I want to find the pressure at which the mean nearest-neighbour distance of SiGe2Sn (Pmm2) reaches 2.4811 Å, within 0.0020 Å, using PET-MAD-S 1.6 calculations in UPET 0.3.1. My runs have to be done at one of 0, 1, 2, 3 and 4 GPa.

I started at 0 GPa and got 2.4945 Å.

The current value is too high, and pressure usually brings the atoms closer together. That points me to 2 GPa, which came out at 2.4685 Å.

Drawing a straight line through the last two points puts the target near 1.0 GPa. At 1 GPa, the nearest available, the result is 2.4810 Å.

That matches 2.4811 Å within tolerance. Done.